### Matching a wanted ionisation energy among films with (11-20) faces

Which of 9 films with (11-20) faces has an ionisation energy of 4.0 eV, within 0.1 eV? To answer this, the candidates are calculated one at a time with LDA in CP2K. These calculations start from structures relaxed with PBE.

The table below lists the band gap of each candidate. These values come from earlier calculations.

| candidate | crystal structure | film | band gap (eV) |
|---|---|---|---|
| Ge(11-20) | R-3 | 12.5 Å, H-capped | 0.25 |
| Y3In2N5(11-20) | R-3m | 3.4 Å | 0.58 |
| AlGa2As3(11-20) | P3m1 | 8.1 Å | 1.08 |
| Zn3CdO4(11-20) | P3m1 | 5.0 Å | 1.26 |
| AlGa2P3(11-20) | P3m1 | 7.8 Å | 1.25 |
| MgZnCdO3(11-20) | P3m1 | 4.7 Å | 0.98 |
| K2Pb2SbP(11-20) | P3m1 | 8.9 Å | 0.38 |
| ScGaO3(11-20) | R-3 | 7.8 Å | 2.91 |
| ScAlN2(11-20) | P3m1 | 10.0 Å | 2.23 |

Earlier work on films with (11-20) faces gives a rule. A larger band gap mostly means a higher ionisation energy. The search follows this rule.

1. AlGa2As3(11-20) is the first candidate. Its ionisation energy is 5.2 eV.
2. Since this is too high, K2Pb2SbP(11-20) is chosen next. Its band gap, 0.38 eV, is smaller. It gives 3.8 eV.
3. A straight line through the last two results puts the target at a band gap of about 0.48 eV. Of the candidates left, Y3In2N5(11-20) comes nearest, at 0.58 eV. It gives 4.0 eV.

That matches the target. No further crystal needs to be checked.